Setting the density of Al3Ga3As5N (Pmm2) by varying the biaxial strain in the (001) plane

We search for the biaxial strain in the (001) plane at which the density of Al3Ga3As5N (Pmm2) equals 4.359 g/cm³ within 0.007 g/cm³, using PBE in VASP. Runs can only be done at -1.6, -0.8, 0, +0.8 and +1.6 %. Nothing in between is available.

At +1.6 %, the first calculation yields 4.338 g/cm³. The value so far is too low. Since stretching a crystal usually lowers its density, the next run moves to 0 %, which gives 4.410 g/cm³.

From a linear estimate through the last two points, the target lies near +1.13 %. The closest available setting, +0.8 %, yields 4.373 g/cm³. No available setting meets the tolerance. The neighbours +0.8 % and +1.6 % bracket 4.359 g/cm³, and of these +0.8 % comes closest at 4.373 g/cm³. Linear interpolation puts the target near +1.12 %.